The target was a uniaxial stress of -7.0 GPa, within 0.6 GPa, for WMo3 (R-3m), to be reached by choosing the strain along [1-100] under uniaxial stress. The calculations were done with PET-MAD-S 1.6 in UPET. No runs were possible at settings other than -2.4, -1.2, +1.2 and +2.4 %.

The first calculation was done at -1.2 % and gave -3.3 GPa.

The value so far was too high. Since more stretching needs more tensile stress, the next run used -2.4 %, which gave -6.7 GPa. This met the target within the tolerance. In all, two runs were made.